The density of crystals that contain hydrogen and a search for a target value

Here we search 12 crystals that contain hydrogen for a density of 1.4 g/cm³. The tolerance is 0.1 g/cm³. We calculate one candidate after the other with PET-OMat-S+D3(BJ) in UPET 0.3.1.

Each candidate comes with a known mean atomic mass, listed here:

| candidate | mean atomic mass (u) |
|---|---|
| Sr2CaGa3Ge3H3 (R3) | 53.8 |
| Mg3H4Se5 (P-3m1) | 39.3 |
| RbKH2 (P4/mmm) | 31.6 |
| CaH2O2 (P-3m1) | 14.8 |
| H4C8N (P-1) | 8.8 |
| H3SeC4 (P2_1/c) | 16.3 |
| InHO2 (Pmn2_1) | 37.0 |
| AlH3 (Pnnm) | 7.5 |
| SiH9C3Cl (P2_1/m) | 7.8 |
| H3C8NOF2 (P2_1/c) | 11.1 |
| K4NiPtH4 (P4/mmm) | 41.4 |
| BaH2 (Pnma) | 46.4 |

Earlier results for crystals that contain hydrogen link the two properties: a higher mean atomic mass mostly comes with a higher density. This holds for crystals that contain hydrogen, and we use it to guide the choice. The first candidate is BaH2. Its density comes out as 4.3 g/cm³. That is too high. So next we pick a crystal with a lower mean atomic mass: CaH2O2, at 14.8 u. It gives 2.3 g/cm³. The result is too high. We move to a lower mean atomic mass and take AlH3 (7.5 u). It gives 1.3 g/cm³. This is the crystal we were looking for.